The aim is to find, among 11 films that contain calcium, one with an ionisation energy of 5.7 eV, to within 0.1 eV. Candidates are calculated one after another with PBE, using GPAW 26.7.0. From previous calculations, the band gaps of the candidates are:

\begin{tabular}{lrrr}
\hline
candidate & crystal structure & film & band gap (eV) \\
\hline
Ca2HF3(111) & – & 13 Å, H at the surface & 4.57 \\
Sr3Ca6BiSb2P3(110) & – & 9 Å, Sb at the surface & 0.34 \\
CaGa2Sb2(11-20) & R-3m & 8.7 Å & 0.23 \\
CaCN2(11-20) & R-3m & 3.7 Å & 3.47 \\
CaO(110) & rock salt & 8.6 Å & 2.04 \\
CaHCl(11-20) & P6\_3/mmc & 3.8 Å & 3.09 \\
Ca2NF(11-20) & R-3m & 5.3 Å & 0.37 \\
CaF2(010) & Pnma & 7.3 Å & 6.56 \\
CaZrO3(100) & Pnma & 11.6 Å & 3.93 \\
CaZn2As2(11-20) & P-3m1 & 8.4 Å & 0.90 \\
Ca2PbF6(10-10) & P-3m1 & 7.0 Å & 4.63 \\
\hline
\end{tabular}

The choice is guided by a trend seen earlier for films that contain calcium. Those with a larger band gap mostly show a higher ionisation energy. First calculated: Ca2PbF6(10-10), giving 6.9 eV. Above the target. Next is CaHCl(11-20), with a band gap of 3.09 eV, which is smaller. The calculation gives 5.6 eV. That matches the target 5.7 eV within the tolerance, and the search ends after two runs.